The task is to find, among 8 crystals that contain sulfur, one with a band gap of 3.61 eV within 0.10 eV. Candidates are calculated one after another using M06-SX in VASP. Structural relaxation was done beforehand, with r2SCAN. Each candidate is listed below together with its mean atomic mass, which is known in advance.

<table>
<tr><th>candidate</th><th>structure</th><th>mean atomic mass (u)</th></tr>
<tr><td>Be2GaCuS4</td><td>I-42m</td><td>34.9</td></tr>
<tr><td>ZnS</td><td>wurtzite</td><td>48.7</td></tr>
<tr><td>Na2Al2SeS3</td><td>C2</td><td>34.4</td></tr>
<tr><td>PtS</td><td>zinc blende</td><td>113.6</td></tr>
<tr><td>CuAg2AsS4</td><td>I-4</td><td>60.3</td></tr>
<tr><td>Al2Ag2SeS3</td><td>C2</td><td>55.6</td></tr>
<tr><td>Au2Pd10SeS</td><td>I4/mmm</td><td>112.1</td></tr>
<tr><td>Al4SeC2S</td><td>I-4</td><td>30.4</td></tr>
</table>

In earlier results for crystals that contain sulfur, crystals with a higher mean atomic mass have usually had a smaller band gap. The search makes use of this trend.

We start with Na2Al2SeS3. Its band gap is calculated to be 4.65 eV. Too high. A higher mean atomic mass should help, so CuAg2AsS4 is next, with a mean atomic mass of 60.3 u. It gives 1.64 eV. A linear estimate from the last two results suggests a mean atomic mass of about 43.3 u. Among those left, ZnS is nearest, with 48.7 u. Its result is 3.58 eV. That matches the target of 3.61 eV within the tolerance, and the search is complete after three runs.